Screening films with (010) faces for a target ionisation energy

Among 10 films with (010) faces, a crystal is sought whose ionisation energy lies within 0.1 eV of 6.3 eV. The ionisation energy is obtained candidate by candidate from HSEsol calculations in VASP 6.6.1. Before the present calculations, PBE had been used to relax the crystal structures.

Earlier calculations give the following values of the band gap for the candidates.

| candidate | crystal structure | film | band gap (eV) |
|---|---|---|---|
| BiSb(010) | P2_1/m | 6.7 Å | 0.5 |
| Al2InAs3(010) | Imm2 | 12.4 Å | 1.5 |
| YScAlInN4(010) | Cm | 8.8 Å | 2.2 |
| Sn2Sb2Se5(010) | Cm | 11.8 Å | 1.5 |
| TiO2(010) | Pbca | 13.9 Å | 3.7 |
| ZnHg2Te3(010) | Imm2 | 6.9 Å | 1.6 |
| BiSeI(010) | Pnma | 6.3 Å | 2.1 |
| KYC4(010) | C2/m | 9.7 Å | 3.5 |
| Al5SbAs3P(010) | Imm2 | 4.1 Å | 2.1 |
| Al3InSb2P2(010) | Cm | 4.2 Å | 2.4 |

The choice among the candidates draws on earlier results for films with (010) faces, in which those with a larger band gap mostly also have a higher ionisation energy.

The first candidate is BiSb(010), whose ionisation energy comes out as 4.8 eV.

Because the result is too low, a candidate with a larger band gap followed, namely ZnHg2Te3(010) with 1.6 eV. The calculated value is 5.6 eV.

The last two results, taken on a straight line, point to a band gap of approximately 2.6 eV. This is best matched among the remaining crystals by Al3InSb2P2(010), with 2.4 eV. The result was 5.9 eV.

From a linear estimate through the last two points, a band gap of about 3.5 eV is expected to meet the target. KYC4(010), with 3.5 eV, lies closest, and it gave 6.3 eV.

This crystal is therefore the one sought, and the search is concluded after four runs.